We search among 12 crystals of three elements for a crystal with a density of 5.0 g/cm³, within 0.4 g/cm³. We calculate the density for one candidate at a time with PET-OMat-S in UPET 0.3.1.

All candidates come with a known mean atomic mass, given in the following table.

| candidate | structure | mean atomic mass (u) |
|---|---|---|
| Sr2ZrO4 | I4/mmm | 47 |
| ZnSiSb2 | R3m | 84 |
| Ni2CuMo | P-6m2 | 69 |
| NbPbO3 | cubic perovskite | 70 |
| FeHgSb2 | P-3m1 | 125 |
| AuPdSn2 | P3m1 | 135 |
| YPt4B | P6/mmm | 147 |
| Ta5WC6 | C2/m | 97 |
| ZrRu2N3 | P-3m1 | 56 |
| HfAl3Co4 | Im-3m | 62 |
| TaNbMo | P3m1 | 123 |
| Cu2Hg2N | P4/mmm | 108 |

Among crystals of three elements, earlier results indicate that the mean atomic mass and the density mostly rise together, with a higher mean atomic mass pointing to a higher density. This guides the search. Our first calculation, for NbPbO3, gives 8.3 g/cm³. The value exceeds the target. We therefore choose ZrRu2N3, whose mean atomic mass is lower at 56 u, and obtain 8.9 g/cm³. With ZrRu2N3, the value moves the wrong way, which shows that factors besides the mean atomic mass matter. We proceed with further candidates. Since the result is too high, the next candidate has a lower mean atomic mass. Sr2ZrO4 (47 u) gives 5.0 g/cm³. This crystal is therefore the one we look for, and the search ends.